### Matching a target formation energy within a set of crystals that contain arsenic

The goal is a formation energy of -0.35 eV/atom, within 0.01 eV/atom, among 10 crystals that contain arsenic. The candidates are calculated one by one with PBE+D3 in VASP.

For guidance, the table below gives the known mean atomic mass of each candidate.

| candidate | structure | mean atomic mass (u) |
|---|---|---|
| Al4As2S3 | P-6m2 | 39 |
| Ga4In2SbAs5 | P3m1 | 84 |
| CaMgAsI | Pmm2 | 67 |
| CdSnAs2 | I-42d | 95 |
| Mg3As2 | Pn-3m | 45 |
| Al3Ga2InAs6 | P31m | 65 |
| AlInAs2 | P-4m2 | 73 |
| As2Se3 | R-3m | 77 |
| In3SbAs2 | I-4m2 | 103 |
| GaAl3As4 | P-43m | 56 |

To pick candidates, we rely on what earlier results for crystals that contain arsenic show: those with a higher mean atomic mass mostly also have a higher formation energy. A first calculation for CdSnAs2 gives a formation energy of -0.15 eV/atom. The target lies below this value. The next crystal should have a lower mean atomic mass, and As2Se3, at 77 u, is chosen. Its result is -0.13 eV/atom. The value for As2Se3 moved against the expected direction, so the mean atomic mass is not all that counts here. We proceed with the remaining candidates. Because the result is too high, we choose GaAl3As4 next, whose mean atomic mass of 56 u is lower. Its value is -0.45 eV/atom. A straight line through the last two results puts the target at a mean atomic mass of about 63 u. Of the remaining candidates, Al3Ga2InAs6 comes nearest with 65 u, and it gives -0.39 eV/atom. Fitting a straight line through the two most recent results gives a mean atomic mass of about 71 u, and the nearest remaining candidate, AlInAs2 at 73 u, yields -0.35 eV/atom. This is the crystal we were looking for, so the search ends here, after five runs.